## Crystals that contain iron screened by net spin moment per atom

The question is which of 9 crystals that contain iron reaches a net spin moment per atom of 1.360 μB to within 0.040 μB. Candidates are calculated one after another with PBE in Quantum ESPRESSO.

For each candidate, the density of states near the Fermi level is already available from previous calculations, as follows.

| candidate | structure | DOS within 0.2 eV of the Fermi level (states/eV per atom) |
|---|---|---|
| Fe2Co2Ni3 | I4mm | 0.990 |
| MnFeAs2O6 | Cm | 0.296 |
| La2CrFeO6 | P4/mmm | 0.458 |
| FeCoNi2 | Heusler | 1.838 |
| FePb2O3 | Immm | 0.361 |
| FePdRh2 | P4mm | 1.412 |
| NaLiFe2O4 | P2/m | 0.544 |
| Fe2Co3Au3 | P-4m2 | 0.820 |
| K2FeCuCl6 | P4/mmm | 0.394 |

Earlier results for crystals that contain iron show that those with a higher density of states near the Fermi level mostly have a larger net spin moment per atom. This guides the choice of candidates.

Candidate 1: MnFeAs2O6. Result: 0.850 μB.

Too low. Moving to a higher density of states near the Fermi level, the search takes Fe2Co2Ni3, whose density of states near the Fermi level is 0.990 states/eV per atom, and obtains 1.483 μB.

Linear estimate from the last two results: a density of states near the Fermi level of about 0.855 states/eV per atom. The closest candidate left is Fe2Co3Au3, at 0.820 states/eV per atom, which gives 1.379 μB.

This is the crystal that was sought, and the search ends.